Determination of the strain along [001] under uniaxial stress yielding a specified volume per atom for SiHCl2 (P2_1/c)

For SiHCl2 (P2_1/c), the strain along [001] under uniaxial stress that brings the volume per atom to 22.63 Å³ within 0.01 Å³ was sought through calculations with r2SCAN+rVV10 in the unnamed plane-wave code. The settings available for the runs are limited to 0, +0.5, +1 and +1.5 %.

The search was begun at 0 %, where 22.59 Å³ was obtained. The result up to this point was too low. This, together with the fact that stretching a crystal usually gives it more volume, led to +0.5 % being calculated next, and 22.63 Å³ was obtained. As this falls within the tolerance, no further settings were examined.